# Selecting a crystal with a target volume per atom from crystals of three elements

To identify a crystal with a volume per atom of 21.5 Å³ (tolerance 0.9 Å³) among 16 crystals of three elements, PET-MAD-S 1.6 calculations were run in UPET for one candidate at a time. The table below lists the mean atomic mass, known in advance for each candidate.

\begin{tabular}{lrr}
\hline
candidate & structure & mean atomic mass (u) \\
\hline
LiBiF6 & R-3 & 41.2 \\
ScAuO2 & P6\_3/mmc & 68.5 \\
Si3Ge3N8 & P-6 & 29.6 \\
Si2Ge3Sn5 & Cm & 86.8 \\
Si21GeSn2 & Cmm2 & 37.5 \\
Pt6Te5S & Cm & 153.4 \\
WSnO5 & Cm & 54.6 \\
Si6GeC & Cm & 31.6 \\
AlGa3P4 & P3m1 & 45.0 \\
Cs2SiSe4 & C2/m & 87.1 \\
ZrSiC2 & P3m1 & 35.8 \\
Cd2SeS & R-3m & 84.0 \\
Li2MgHg & Heusler & 59.7 \\
ZnSnBi2 & R3m & 150.5 \\
NbMoC2 & P4/mmm & 53.2 \\
LuB2C2 & P4/mbm & 44.1 \\
\hline
\end{tabular}

For crystals of three elements, previous results indicated that a higher mean atomic mass was mostly accompanied by a larger volume per atom. This trend was used to choose the next candidate. A first calculation for ZrSiC2 yielded a volume per atom of 13.3 Å³. The next candidate, ScAuO2, was chosen for its higher mean atomic mass of 68.5 u, because the previous value was too low. It gave 13.9 Å³. Since the value fell short of the target, the next candidate had a higher mean atomic mass. This was Cs2SiSe4 (87.1 u), which gave 36.4 Å³. The straight line through the previous two results reached the target at a mean atomic mass of about 74.8 u. Among those left, Cd2SeS was nearest, at 84.0 u, and its result was 21.5 Å³. This crystal was therefore the one sought, and the search ended.